**Locating a target value of mean nearest-neighbour distance among crystals that contain silver**

We sought, among 12 crystals that contain silver, a crystal with a mean nearest-neighbour distance of 2.25 Å, within 0.03 Å. The mean nearest-neighbour distance was calculated for one candidate at a time with PET-OMat-S in UPET 0.3.1. The candidates and their known mean atomic mass are as follows.

```
candidate	structure	mean atomic mass (u)
NbVAg2O6	R3	45.56
SrAg2	Imma	101.12
Li3Nd2Ag	R-3m	69.53
Ag2HgSiTeSe3	Cm	101.12
NiCu4AgBi2	Pm	104.84
Ag2Au	C2/c	137.57
Sr2CrAgO4	P4/mmm	49.89
CaMgAgN	F-43m	46.57
Sr2Zn5Ag5	P6mm	86.79
NiCu5AgPt	Pmm2	84.92
CdAg2Au	P3m1	131.28
MgAgN	P6_3/mmc	48.73
```

For crystals that contain silver, earlier calculations indicate that the mean nearest-neighbour distance is mostly larger where the mean atomic mass is higher. This relation informed the order in which candidates were examined.

We began with NiCu4AgBi2, obtaining a mean nearest-neighbour distance of 2.57 Å. Being above the target, this result points to a lower mean atomic mass. Li3Nd2Ag, with 69.53 u, was therefore calculated next and gives 3.05 Å. That Li3Nd2Ag lies further from the target than expected shows that the mean atomic mass is not all that matters. As the result exceeds the target, we turned to NbVAg2O6, whose mean atomic mass is lower (45.56 u). The calculated value is 1.95 Å. The last two results, connected by a straight line, point to a mean atomic mass of around 52.10 u. Of those remaining, Sr2CrAgO4 lies nearest at 49.89 u and yields 2.24 Å. The search thus ends with this crystal, whose value agrees with the target of 2.25 Å within the tolerance.